### Tuning the density of LiCo2Ge (Heusler) by share of Co replaced by Ni

The aim was to find the share of Co replaced by Ni at which LiCo2Ge (Heusler) has a density of 7.77 g/cm³, to within 0.02 g/cm³, using PBEsol calculations in the unnamed code. The available runs are restricted to 0, 33.3, 50, 83.3 and 100 %, and intermediate settings were not computed.

The search began at 33.3 %, where the value is 7.69 g/cm³. That falls short of the target. To learn which way to move, we ran a second calculation at 0 %, with a result of 7.78 g/cm³. The target, 7.77 g/cm³, is thus reached within the tolerance after two runs, and the search ends. By interpolation between the runs, 7.77 g/cm³ itself corresponds to about 3.7 %.